This search targets an in-plane stress of -2.76 GPa (within 0.50 GPa) for MgZnO2 (R3m) by varying the biaxial strain in the (0001) plane. All runs use LDA in Quantum ESPRESSO 7.5. The settings available to me were -2, -1, +1 and +2 %, and I have no results in between.

I begin at -2 %, where I find -5.55 GPa.

At this point my result was too low. It is known that more stretching needs more tensile stress, so the next setting I chose was -1 %, and it yielded -2.72 GPa.

The result agrees with -2.76 GPa within the tolerance, which concluded the search. In total I made two runs.